The task is to find, among 12 crystals that contain hafnium, one with a formation energy within 0.0700 eV/atom of −3.0067 eV/atom. Each candidate requires a separate PBE calculation in Quantum ESPRESSO 7.5.

Known mean atomic mass of the candidates:

```
candidate              mean atomic mass (u)
ZrHf4N5 (I4/mmm)                         88
ZrHf5N6 (P-6m2)                          89
ZrHfW2N4 (P-3m1)                         87
HfTi2N3 (C2/m)                           53
HfVO4 (P2_1/m)                           49
Hf5CN4 (I4/m)                            96
ZrHf2TiN4 (Pmm2)                         69
HfTi2SiO8 (C2/m)                         36
Hf2TiSnO8 (P-42m)                        54
BaSrHfNbO6 (P4_2/mmc)                    59
ZrHf2SiS8 (Cm)                           61
HfNb3O8 (Immm)                           49
```

Among crystals that contain hafnium, a higher mean atomic mass has in earlier results mostly gone with a higher formation energy. The choice of candidates follows this rule.

ZrHf5N6 is calculated first. Its formation energy is −1.7035 eV/atom. Too high. Next: BaSrHfNbO6, with a lower mean atomic mass (59 u). Result: −3.0376 eV/atom. With this result the crystal matches the target of −3.0067 eV/atom within the tolerance, and the search stops.